## Tuning the volume per atom of Pt2SiGe (P2_1/m) through the biaxial strain in the (010) plane

The biaxial strain in the (010) plane is varied until the volume per atom of Pt2SiGe (P2_1/m) lies within 0.030 Å³ of 15.973 Å³. The volume per atom is obtained with PBE in CP2K 2026.2. Only the settings -1.5, 0, +1.5 and +3 % are available for calculation.

The search starts at 0 %, which gives 16.199 Å³. The last result was too high. The relevant physical fact is that stretching a crystal usually gives it more volume. Accordingly, −1.5 % was chosen next. This run gave 15.989 Å³. This is within the tolerance. The search is complete.